Setting biaxial strain in the (001) plane so that MgZnO2 (Cm) has the wanted volume per atom

At which biaxial strain in the (001) plane does the volume per atom of MgZnO2 (Cm) reach 11.48 Å³, within 0.01 Å³? We answer this with LDA calculations in SIESTA. We can only run the calculations at -1.5, -0.75, 0, +0.75 and +1.5 %.

The search opens with a run at +0.75 %, which gives 11.63 Å³.
Our value is too high, and stretching a crystal usually gives it more volume. The search therefore moves to -0.75 %, where we get 11.48 Å³.
The result matches the target within the tolerance, so we stop here.